The lattice parameter a of TiSiC2 (P6_3mc) as a function of pressure

Calculations with LDA in Quantum ESPRESSO serve to establish the pressure at which TiSiC2 (P6_3mc) attains a lattice parameter a of 3.1596 Å, within 0.0020 Å. The available runs are restricted to the settings 0, 4, 8 and 12 GPa.

The search starts at 0 GPa, where the result is 3.2002 Å.
The last value was too high. Because pressure usually shortens the lattice parameters, the search continued at 8 GPa, where the value is 3.1714 Å.
The last two results, joined by a straight line, reach the target at roughly 11.3 GPa. At 12 GPa, the nearest available setting, the result is 3.1605 Å.
This lies within the tolerance, and the search is complete after three runs.